**Volume per atom of AlInO3 (R32) as a function of biaxial strain in the (10-10) plane**

Which biaxial strain in the (10-10) plane brings the volume per atom of AlInO3 (R32) to 10.83 Å³? We accept results within 0.03 Å³. Each run is done with SevenNet at the SevenNet-l3i5+D3(BJ) level. Only the settings -2, -1, 0, +1 and +2 % are available for runs.

The search begins at 0 %, with a result of 10.71 Å³. The last result is too low. The relevant physics is that stretching a crystal usually gives it more volume. +1 % lies on the side this suggests. Its result is 10.83 Å³. The result falls within the tolerance. The search is done, with two runs in total.